# Candidates among films with (11-20) faces for a wanted ionisation energy

I looked for an ionisation energy of 5.944 eV, within 0.050 eV, among 11 films with (11-20) faces. Each candidate was calculated in turn, using LDA in CP2K. All crystal structures come from an earlier relaxation with PBEsol.

Earlier calculations give the band gap for each candidate:

| candidate | crystal structure | film | band gap (eV) |
|---|---|---|---|
| AlInSbN(11-20) | P3m1 | 3.9 Å | 1.46 |
| InAlSb2(11-20) | P3m1 | 6.7 Å | 0.47 |
| MgZnO2(11-20) | P3m1 | 4.9 Å | 2.12 |
| GaInSb2(11-20) | P3m1 | 4.5 Å | 1.25 |
| ZrSiC2(11-20) | P3m1 | 6.6 Å | 0.19 |
| Y2ScAlO6(11-20) | P-6m2 | 7.0 Å | 3.15 |
| ZnGeN2(11-20) | R3m | 6.4 Å | 0.72 |
| AlGa2InSb4(11-20) | P3m1 | 11.0 Å | 0.85 |
| GaIn2As3(11-20) | P3m1 | 6.3 Å | 0.33 |
| ZnS(11-20) | R3m | 7.6 Å | 2.55 |
| Zn3CdO4(11-20) | P3m1 | 6.6 Å | 1.10 |

For films with (11-20) faces, earlier results show a clear trend. A larger band gap usually means a higher ionisation energy. So I picked candidates with that in mind.

ZnS(11-20) came first, with a result of 6.188 eV.

Too high. Next was MgZnO2(11-20), with a smaller band gap of 2.12 eV. The result was 5.965 eV.

That matches 5.944 eV within the tolerance. This is the one. It took two runs.